Finding the biaxial strain in the (001) plane that gives FeCoTe2 (Imm2) a chosen mean nearest-neighbour distance

Using PBEsol in the unnamed plane-wave code, we vary the biaxial strain in the (001) plane for FeCoTe2 (Imm2) until its mean nearest-neighbour distance comes to 2.5226 Å, within 0.0020 Å. We can run the calculations at -1.2, 0, +1.2 and +2.4 %, and at no other settings.

The first run, at 0 %, gives 2.5267 Å.

Our value is too high. It is known that stretching a crystal usually moves its atoms apart. Following that, we try -1.2 % and obtain 2.5177 Å. Between -1.2 % and 0 % the result crosses the target of 2.5226 Å, yet neither setting is close enough. The best we can offer is 0 %, which gives 2.5267 Å. Interpolating linearly between the two gives an estimate of about -0.5 %.